Calculations with PET-OMat-S in UPET 0.3.1, performed for one candidate at a time, were used to find which of 12 crystals of space group P-3m1 that contain bismuth has an elastic constant C12 of 12.98 GPa, within 2.00 GPa.

Below, the candidates are listed together with their formation energy, taken from earlier calculations.

| candidate | formation energy (eV/atom) |
|---|---|
| SrMg2Bi2 | -0.5571 |
| CaMg2Bi2 | -0.5111 |
| Bi2SbTe3 | -0.0350 |
| NbMnBi2 | 0.3464 |
| BaMg2Bi2 | -0.5838 |
| NiPdBi2 | -0.1525 |
| VCrBi2 | 0.3903 |
| Mg3Bi2 | -0.1765 |
| Cu2AuBi3 | 0.0611 |
| InBi2N3 | 0.6017 |
| MnCrBi2 | 0.3042 |
| BaCaLi2Bi2 | -0.8142 |

Guided by earlier results for crystals of space group P-3m1 that contain bismuth, candidates were chosen on the basis that a higher formation energy mostly goes with a higher elastic constant C12 among them. We began with Mg3Bi2, whose elastic constant C12 comes out as 37.70 GPa. Next, BaMg2Bi2 was chosen for its lower formation energy of -0.5838 eV/atom, since the previous value was too high. It yields 19.94 GPa. From the last two results, a straight line meets the target at a formation energy of roughly -0.7434 eV/atom. Among those left, BaCaLi2Bi2 is nearest with -0.8142 eV/atom, and its result is 11.97 GPa. Accordingly, this is the crystal being sought, found after three runs.